The question is this. At which biaxial strain in the (0001) plane does the effective hole mass of Sc4InN5 (R-3m) reach 0.587 mₑ, within 0.008 mₑ? Calculations with PBEsol in VASP will answer it. The choice of setting is limited. A run can be made at 0, +1, +2 and +3 % only.

The first run, at +3 %, gives 0.610 mₑ.
The value from the first run is too high. That run used the outermost setting, so nothing lies further in that direction. We therefore turn to +1 %, and obtain 0.527 mₑ.
A linear estimate from the last two results points to about +2.4 %. We take the closest setting, +2 %, and obtain 0.591 mₑ.
The result is close enough to 0.587 mₑ. The search is complete after three runs.